## How to screen crystals that contain sodium for a target band gap

Here we look for a crystal with a band gap of 4.0 eV, within 0.2 eV, among 16 crystals that contain sodium. One candidate at a time is calculated with SCAN using VASP. Before these calculations, the crystal structures had been relaxed with PBEsol. As a starting point, the known mean atomic mass of every candidate is listed in the table below.

\begin{tabular}{lrr}
\hline
candidate & structure & mean atomic mass (u) \\
\hline
Na2ZnGeO4 & C222\_1 & 31.0 \\
NaInO2 & R-3m & 42.5 \\
NaMgVO4 & Cmcm & 23.2 \\
Na2TaNbO6 & R-3 & 41.6 \\
NaLaPd10 & P6/mmm & 102.2 \\
NaSbTeSe & R3m & 87.8 \\
NaRu3Si2 & P6/mmm & 63.7 \\
Na2SO4 & Fddd & 20.3 \\
NaScO2 & I4\_1/amd & 25.0 \\
Na2Si2Se5 & Cmcm & 55.2 \\
Na2ZrMoO6 & R3 & 32.9 \\
Na4ZnCdS4 & I222 & 39.8 \\
NaAgO2 & C2/m & 40.7 \\
NaScO2 & R-3m & 25.0 \\
Na4Cr4As3P & Pmm2 & 46.3 \\
NaPb3 & P4/mmm & 161.1 \\
\hline
\end{tabular}

Among crystals that contain sodium, those with a higher mean atomic mass have mostly shown a smaller band gap in earlier results. That rule guides the choice here.

Starting with NaPb3, the calculation yields 0.0 eV.

Because the result is too low, we choose NaRu3Si2, whose mean atomic mass of 63.7 u is lower. Its result is 0.0 eV.

That falls short, so the next candidate is NaMgVO4, with a lower mean atomic mass of 23.2 u. Its result is 3.9 eV.

That value is close enough to the target of 4.0 eV, and this crystal is the one the search was after. It took three runs.